The task is to find the biaxial strain in the (0001) plane that brings the band gap of BN (P-6m2) to 4.897 eV. A deviation of up to 0.009 eV is accepted. We use r2SCAN+rVV10 in VASP. A separate relaxation with rev-vdW-DF2 gave the crystal structures used here. The calculations can be done at -1.6, -0.8, 0, +0.8 and +1.6 % only.

We start at −1.6 %. The result is 4.962 eV. The search started from an extreme setting. That run gave a value that was too high. All remaining settings therefore lie on one side. The next choice was −0.8 %, which gave 4.916 eV. The step helped but was too small. Going on to +0.8 % gives 4.822 eV. The target falls between the values at −0.8 % and +0.8 %. A run at 0 %, in between, gives 4.869 eV. Between the neighbouring settings −0.8 % and 0 %, the result passes the target of 4.897 eV. Neither result is within the tolerance. The closest value is 4.916 eV, from −0.8 %. A straight line between the two points meets the target at about −0.48 %.